# Finding the pressure that gives Ta2Al3C4 (P6_3/mmc) a chosen lattice parameter c

The question here is at which pressure the lattice parameter c of Ta2Al3C4 (P6_3/mmc) reaches 21.385 Å, within 0.020 Å. I answered it with r2SCAN calculations in VASP 6.6.1. Runs are possible only at the following settings: 0, 2.5, 5, 7.5 and 10 GPa.

The first run, at 7.5 GPa, gives 21.216 Å. So far the result is too low. Since pressure usually shortens the lattice parameters, the next setting should be 2.5 GPa. The run with 2.5 GPa gives 21.398 Å. This result is within the tolerance of the target. The search ends here. Between the runs, an interpolation puts exactly 21.385 Å at about 2.86 GPa.